Our aim was to locate the biaxial strain in the (0001) plane at which InCuSe2 (R-3m) has a volume per atom of 21.13 Å³, allowing a deviation of 0.05 Å³, and we did this through a series of HISS calculations in the unnamed code. Our runs are restricted to -1.5, 0, +1.5 and +3 %, which means any answer must come from among these points.

We began at 0 % and obtained 20.40 Å³. Since stretching a crystal usually gives it more volume, and the value found so far was too low, the search shifted to +3 %, where the result was 21.13 Å³. The result matches the target of 21.13 Å³ within the tolerance, and with two runs made the search was finished.